This part of the data set looks for a crystal among 11 films with (11-20) faces whose electron affinity is 3.1 eV, to within 0.1 eV. Candidates are calculated one after the other with r2SCAN in the unnamed code.

Earlier calculations give the band gap of each candidate, and these values are listed in the following table.

| candidate | crystal structure | film | band gap (eV) |
|---|---|---|---|
| ScInSe2(11-20) | R3m | 7.6 Å | 0.9 |
| CsCd4P3(11-20) | R-3m | 10.9 Å | 0.5 |
| MgAlInO4(11-20) | R3m | 6.6 Å | 2.4 |
| InHgPSe(11-20) | R3m | 10.5 Å | 1.1 |
| Si(11-20) | P6_3/mmc | 7.7 Å, H-capped | 1.9 |
| Ga3InSb2As2(11-20) | P3m1 | 8.6 Å | 1.3 |
| RbSrCO3F(11-20) | P-6m2 | 10.5 Å | 4.3 |
| Cd4TeS3(11-20) | R-3m | 3.9 Å | 1.4 |
| MgZn4S5(11-20) | R3m | 5.8 Å | 3.2 |
| AlGa2In2Sb5(11-20) | R3m | 4.5 Å | 1.4 |
| LiCuBrCl(11-20) | P3m1 | 3.9 Å | 2.9 |

Among films with (11-20) faces, earlier results indicate that a larger band gap mostly goes with a smaller electron affinity, so the search was steered by the band gap of each candidate.

1. A first calculation, for LiCuBrCl(11-20), returns 2.3 eV.
2. To bring the value up, the search turns to Si(11-20), which has a smaller band gap of 1.9 eV. Its result is 3.1 eV.

This crystal is the one that was looked for, and the search stopped here.